**The pressure that gives AlNi (CsCl type) a chosen linear thermal expansion coefficient at 300 K**

We seek the pressure for which the linear thermal expansion coefficient at 300 K of AlNi (CsCl type) equals 11.67 ×10⁻⁶/K within 0.10 ×10⁻⁶/K. The calculations are done with PET-OMAD-S using UPET 0.3.1. Only the settings 0, 2.5, 5 and 7.5 GPa were available for the runs.

The starting point is 0 GPa. It gives 14.06 ×10⁻⁶/K. Since the first setting lies at one end of the range, a result that is too high leaves only one side open. The search moves to 5 GPa. This run gives 12.36 ×10⁻⁶/K. A straight line through the last two runs reaches the target at about 7.0 GPa. The nearest available setting is 7.5 GPa. It gives 11.63 ×10⁻⁶/K. The result falls within the tolerance. In total, the search took three runs.